## Crystals of space group P3 that contain oxygen: selection of a candidate by lattice parameter a

Calculations with PET-OMAD-S, performed in UPET for one candidate at a time, are used to find which of 10 crystals of space group P3 that contain oxygen has a lattice parameter a of 5.294 Å to within 0.009 Å.

Known values of the mean atomic mass are listed for each candidate in the table below.

```
candidate    mean atomic mass (u)
Si3SnO8                        28
BaNa2MgPNO8                    27
TiSi2GeO8                      25
Si2GeSnO8                      31
WSi2GeO8                       37
ZrSi2GeO8                      29
HfSi2GeO8                      36
Si3GeO8                        24
ZrSi3O8                        25
Si2GeCO8                       22
```

Among crystals of space group P3 that contain oxygen, a higher mean atomic mass has in earlier results mostly gone with a larger lattice parameter a, and the selection is guided accordingly. Si2GeSnO8 is calculated first. Its lattice parameter a is 5.197 Å. Since the result is too low, the search moves to a higher mean atomic mass. The candidate HfSi2GeO8, whose mean atomic mass is 36 u, gives 5.298 Å. The search among the crystals is therefore complete, with this crystal meeting the target of 5.294 Å.